The question here is at which biaxial strain in the (100) plane the volume per atom of HfTa2NbO8 (Imm2) reaches 12.265 Å³, within 0.030 Å³. We answer it with calculations using PBE in VASP 6.6.1. Calculations are available only at the following settings: -0.8, 0, +0.8 and +1.6 %.

The first run, at 0 %, gives 12.208 Å³. At this point the result is too low. It is known that stretching a crystal usually gives it more volume. The search therefore continues with +0.8 %, and the value becomes 12.352 Å³. No setting reaches the target. The neighbouring settings 0 % and +0.8 % give results on either side of 12.265 Å³, but neither is within the tolerance. The closer one is 0 %, with 12.208 Å³. A straight line between the two results reaches 12.265 Å³ at about +0.32 %.